## Lattice parameter c of W2Mo2SeS7 (P3m1) as a function of pressure

Task: find the pressure that brings the lattice parameter c of W2Mo2SeS7 (P3m1) to 24.461 Å (tolerance 0.030 Å). Method: r2SCAN+D3(BJ), program: VASP. The set of settings for which results can be obtained is limited to 0, 0.5, 1, 1.5 and 2 GPa.

First run: 0.5 GPa, result 24.693 Å. The value so far is too high. Since pressure usually shortens the lattice parameters, the next run uses 1 GPa. It gives 24.528 Å. The value moved toward the target but did not reach it. Going further, to 1.5 GPa, gives 24.384 Å. The search ends without a match. The neighbouring settings 1 GPa and 1.5 GPa give results on either side of 24.461 Å, and both lie outside the tolerance. The nearer of the two is 1 GPa (24.528 Å). Linear interpolation places the target at about 1.23 GPa.

For reference, the runs are tabulated here in the order in which they were carried out.

```
pressure (GPa),c (Å)
0.5,24.693
1,24.528
1.5,24.384
```